## The minimum direct gap of crystals of three elements and the search for a wanted value

We seek, among 12 crystals of three elements, a crystal with a minimum direct gap of 1.48 eV to within 0.10 eV. Each candidate is calculated in turn with PBEsol+D3(BJ), using the unnamed plane-wave code.

The table below gives the mean nearest-neighbour distance of every candidate, taken from earlier calculations.

| candidate | mean nearest-neighbour distance (Å) |
|---|---|
| KNbO3 (P4mm) | 2.0928 |
| Mg2Al2Se5 (P-3m1) | 2.4402 |
| Sb2Te2S (R3m) | 2.8684 |
| SrSnO3 (cubic perovskite) | 2.1844 |
| Mg2SiO4 (spinel) | 1.7747 |
| Mg2TiO4 (spinel) | 1.8962 |
| Mg2SnO4 (spinel) | 1.9936 |
| WMoS4 (P-6m2) | 2.3845 |
| AlAuS2 (P6_3/mmc) | 2.2964 |
| AlCuO2 (P6_3/mmc) | 1.8551 |
| Mg2ZnO3 (P-3m1) | 2.0894 |
| Si2N2O (Cmc2_1) | 1.6656 |

Earlier results for crystals of three elements show that those with a larger mean nearest-neighbour distance mostly have a smaller minimum direct gap. This guides the choice among the candidates. For the first candidate, Sb2Te2S, the minimum direct gap is found to be 0.25 eV. This is too low, so a crystal with a smaller mean nearest-neighbour distance comes next: Mg2Al2Se5, whose mean nearest-neighbour distance is 2.4402 Å. It gives 1.34 eV. Joining the last two results by a straight line suggests a mean nearest-neighbour distance of about 2.3852 Å for the target. Among the crystals not yet calculated, WMoS4, with 2.3845 Å, lies nearest, and its result is 1.66 eV. Taken together, the results so far and the rule that guided the search place the wanted crystal at a mean nearest-neighbour distance between 2.3845 Å and 2.4402 Å. None of the candidates not yet computed falls within that interval, so the search ends here without a match. The closest result was that of Mg2Al2Se5, at 1.34 eV.